The search covers 14 crystals that contain cadmium, with the aim of finding a band gap of 2.35 eV (tolerance 0.09 eV). Candidates were calculated one after another with PBE+U in GPAW. The calculations used crystal structures that had been relaxed with PBE. Each candidate is listed below with its mean atomic mass, which was available before the search.

| candidate | mean atomic mass (u) |
|---|---|
| MgCd5O6 (Cm) | 56.9 |
| MgCd2SnO4 (Pmm2) | 54.0 |
| Be3CdO4 (Amm2) | 25.4 |
| CdCo2Sb2P6O24 (R-3) | 29.8 |
| MnCd3O4 (P4/mmm) | 57.0 |
| ZnCd3O4 (Pm-3m) | 58.3 |
| CdCuW2O8 (P2) | 56.0 |
| CdFe2Sb2P6O24 (R-3) | 29.6 |
| Cd2As2O7 (C2/m) | 44.2 |
| TiMnCd2O6 (P4/mmm) | 42.4 |
| Cd3HgO4 (Pm-3m) | 75.2 |
| CdFeCoSb2P6O24 (R3) | 29.7 |
| ZnCdO2 (P-6m2) | 52.4 |
| CaCdFe4O8 (R3m) | 36.0 |

The choice of candidates relied on earlier results for crystals that contain cadmium, in which the band gap is mostly smaller where the mean atomic mass is higher.

The first candidate is CdCuW2O8, with a band gap of 1.34 eV.

Since the value falls short of the target, CaCdFe4O8 was taken next because of its lower mean atomic mass of 36.0 u. The result is 1.09 eV.

The result for CaCdFe4O8 moved away from the target, contrary to the rule of thumb, so the mean atomic mass alone does not determine the outcome. The search was continued. To raise the result, a candidate with a lower mean atomic mass was selected: Be3CdO4, with 25.4 u. It gives 2.29 eV.

This crystal is the one sought, and the search ends after three runs.